### Screening crystals that contain silicon for a target band gap

Our task is to find, among 10 crystals that contain silicon, a crystal whose band gap is 1.3 eV, within 0.1 eV. Each candidate is calculated in turn with TM, using VASP 6.6.1.

We start from values of mean nearest-neighbour distance that were already calculated for every candidate:

```
candidate     structure  mean nearest-neighbour distance (Å)
Hf2SiSnO8          Immm                               1.9081
Li2SiTe3           Imm2                               2.5582
ZrTaCo4Si4         Cmmm                               2.3316
SiC         zinc blende                               1.8812
LaSiO              R-3m                               2.4017
ScSiO              R-3m                               2.1976
HfTaSi           P4/nmm                               2.7054
Fe2Si             P-3m1                               2.3629
LuSiO              R-3m                               2.2630
WSi2               Fddd                               2.5780
```

To choose the next candidate, we use a trend seen in earlier results for crystals that contain silicon: where the mean nearest-neighbour distance is larger, the band gap is mostly smaller.

We begin with Fe2Si, for which the calculation gives 0.0 eV.

The result is below the target. We therefore try SiC, with a smaller mean nearest-neighbour distance of 1.8812 Å, and obtain 1.3 eV.

This value is within the tolerance, so this crystal is the one we wanted.